The question for this part of the work was at what strain along [0001] under uniaxial stress the density of TiCo6SiGe5 (P6mm) comes to 8.205 g/cm³, within 0.004 g/cm³. We answered it with PBEsol calculations in VASP. Our runs are restricted to -0.75, 0, +0.75 and +1.5 %, which means any answer must come from among these points.

At 0 %, the first calculation returned 8.230 g/cm³.

The value obtained so far was too high, and since stretching a crystal usually lowers its density, the search moved to +0.75 %, which gave 8.203 g/cm³.

Since this is within the tolerance, the search was complete.

Interpolating between the runs, we estimate that exactly 8.205 g/cm³ would be reached at about +0.694 %.